Which of the 16 films with (11-20) faces has an electron affinity of 4.466 eV, within 0.100 eV, is found by calculating candidates in turn with LDA in Quantum ESPRESSO.

Earlier calculations give the band gap for each candidate, as listed below.

| candidate | crystal structure | film | band gap (eV) |
|---|---|---|---|
| Hg3TeS2(11-20) | P3m1 | 8.5 Å | 0.6 |
| InGaZnO4(11-20) | R3m | 6.6 Å | 1.7 |
| GaAl3As4(11-20) | R3m | 8.0 Å | 1.0 |
| YAgSe2(11-20) | P3m1 | 4.1 Å | 1.7 |
| Cd3Te2Se(11-20) | P3m1 | 4.5 Å | 1.8 |
| ZnCdSe2(11-20) | R3m | 4.1 Å | 2.0 |
| HgZnTe2(11-20) | R3m | 4.4 Å | 1.6 |
| AlGaSbAs(11-20) | R3m | 8.3 Å | 0.8 |
| Si3Ge(11-20) | P3m1 | 7.7 Å, H-capped | 1.5 |
| Si2Ge2SnC(11-20) | P3m1 | 3.8 Å | 0.6 |
| Al2PN(11-20) | P3m1 | 5.2 Å | 1.3 |
| Mg3ZnO4(11-20) | P3m1 | 8.0 Å | 2.3 |
| NaAlSeS(11-20) | R3m | 16.2 Å | 1.8 |
| NaYF4(11-20) | R-3m | 7.7 Å | 6.1 |
| RbLiO(11-20) | P6_3/mmc | 5.1 Å | 1.2 |
| ScAlN2(11-20) | R3m | 9.7 Å | 2.0 |

Among films with (11-20) faces, a larger band gap has mostly gone with a smaller electron affinity in earlier results. The search uses this as a guide.

The first candidate is Al2PN(11-20). Its electron affinity comes out at 4.188 eV. Since the value is below the target, we move to a smaller band gap and take GaAl3As4(11-20), whose band gap is 1.0 eV. The result is 4.446 eV. This is the crystal that was looked for. The search took two runs.